Here we search among 9 crystals that contain gallium for a crystal with a minimum direct gap of 0.49 eV, give or take 0.03 eV. Each candidate is calculated separately with PBE+D3(BJ) in SIESTA. We can draw on earlier calculations here, since they give the formation energy of every candidate. The table that follows summarizes them.

| candidate | formation energy (eV/atom) |
|---|---|
| GaIn2Se3 (Cm) | -0.53 |
| GaInTe2 (P-6m2) | -0.29 |
| GaInSe2 (P-6m2) | -0.53 |
| GaInSeS (R3m) | -0.57 |
| Ga2SeS (R3m) | -0.67 |
| Ga3In3Se4S2 (Cm) | -0.58 |
| AlGa3In2P6 (P3m1) | -0.32 |
| GaInS2 (P-6m2) | -0.68 |
| Ga3InSe4 (P3m1) | -0.55 |

For crystals that contain gallium, earlier results suggest that a higher formation energy usually goes together with a smaller minimum direct gap. This gives us a useful hint about which candidate to try next. The first candidate is GaInSeS, and the calculation gives a minimum direct gap of 0.59 eV. The result is too high. Following our rule, we turn to GaIn2Se3, which has a higher formation energy of -0.53 eV/atom, and obtain 0.45 eV. Since the result is too low, the next candidate should have a lower formation energy. Ga3InSe4, at -0.55 eV/atom, gives 0.48 eV. Since this result falls within the tolerance, we have found the crystal that matches 0.49 eV, after three runs.